Among 9 crystals of two elements, the task is to find a crystal whose maximum lasting d-shell moment is 3.19 μB to within 0.05 μB. The maximum lasting d-shell moment is calculated with PBEsol+DMFT, in w2dynamics, candidate by candidate. Structures come from an earlier relaxation with rVV10. The DMFT results are for the paramagnetic state at 600 K. For each candidate, the maximum instantaneous d-shell moment from earlier calculations is as follows.

| candidate | structure | max. instantaneous moment of a d shell (μB) |
|---|---|---|
| VTe2 | CdI2 type | 2.208 |
| MoS3 | Cmcm | 1.754 |
| TiTe2 | R3m | 1.525 |
| VS2 | P6_3mc | 1.838 |
| MoS2 | P6_3mc | 1.782 |
| TiS2 | Cm | 1.450 |
| CrTe2 | CdI2 type | 3.447 |
| VSe2 | CdI2 type | 1.946 |
| MoSe3 | Cmcm | 1.809 |

Earlier results for crystals of two elements show that those with a larger maximum instantaneous d-shell moment mostly have a larger maximum lasting d-shell moment, which guides the choice. The first candidate is TiS2, with a maximum lasting d-shell moment of 0.03 μB. That is too low. The next candidate has a larger maximum instantaneous d-shell moment: CrTe2 (3.447 μB), which gives 3.19 μB. The search ends with this crystal, which meets the target after two runs.